Search among crystals that contain niobium for a set mean nearest-neighbour distance

There are 12 crystals that contain niobium. We need one with a mean nearest-neighbour distance of 2.7453 Å within 0.0300 Å. Each candidate is run separately with PBE in Quantum ESPRESSO.

Candidates and their known mean atomic mass:

| candidate | structure | mean atomic mass (u) |
|---|---|---|
| NbCu5 | P6_322 | 68.4 |
| NbGaC2 | P3m1 | 46.7 |
| NbCoSn | half-Heusler | 90.2 |
| HfNbC2 | Imma | 73.9 |
| NbW2 | Cmmm | 153.5 |
| Zr2NbN3 | I4/mmm | 52.9 |
| Ta2NbSi3Ge3 | C2 | 84.1 |
| LiNbO3 | R-3 | 29.6 |
| NbC | P6_3/mmc | 52.5 |
| TaNb | P4/mmm | 136.9 |
| YNbO4 | I4_1/a | 41.0 |
| YNbSN2 | P-6m2 | 48.4 |

Earlier results on crystals that contain niobium are used here. In that group, the mean nearest-neighbour distance is mostly larger where the mean atomic mass is higher.

NbCoSn is calculated first and gives 2.5828 Å.

Too low. Next is a crystal with a higher mean atomic mass: TaNb, at 136.9 u. It gives 2.7604 Å.

This is the crystal that was looked for. The search ends after two runs.